Among 9 crystals that contain silver, a crystal with a formation energy of −1.61 eV/atom, within 0.07 eV/atom, is sought. Candidates are calculated one after the other with PBE in ABINIT.

Known values of the mean atomic mass are available for every candidate, as listed here.

| candidate | mean atomic mass (u) |
|---|---|
| CoCu2Ag (P2/m) | 73 |
| InTl4AgH8 (Cmmm) | 75 |
| Mg3CdAg4 (Im-3m) | 77 |
| Li4AgCl5 (I4/mmm) | 31 |
| AgGaS2 (R3m) | 60 |
| Ta2AgHO6 (R3) | 57 |
| MgAgN (half-Heusler) | 49 |
| Al5AgSe8 (F-43m) | 62 |
| AgMo6S8 (R-3) | 63 |

Among crystals that contain silver, a higher mean atomic mass has mostly been found together with a higher formation energy in earlier results. The choice of the next candidate is guided by this. A first calculation was made for Al5AgSe8, giving −0.74 eV/atom. Since the result was too high, MgAgN was chosen next for its lower mean atomic mass of 49 u. A value of 0.25 eV/atom was obtained. With MgAgN, the result moved in the wrong direction, contrary to the rule of thumb. The mean atomic mass alone is evidently not decisive, and the search was carried on. Since the result was too high, Li4AgCl5 was chosen next for its lower mean atomic mass of 31 u. A value of −1.56 eV/atom was obtained. The result matches the target, −1.61 eV/atom, and this crystal is accepted. The search is completed after three runs.